We look for the pressure at which Ta2O5 (Cmmm) has a density of 7.36 g/cm³, within 0.01 g/cm³. The runs use vdW-DF2 in SIESTA. We can only run the calculations at 0, 1.5, 3, 4.5 and 6 GPa.

A first calculation at 0 GPa returns 7.21 g/cm³.

The current value is too low, and pressure raises the density. We therefore try 3 GPa and get 7.31 g/cm³.

A straight line through the last two points gives about 4.5 GPa. The nearest available setting is 4.5 GPa. It yields 7.36 g/cm³.

The result meets the tolerance. We stop here.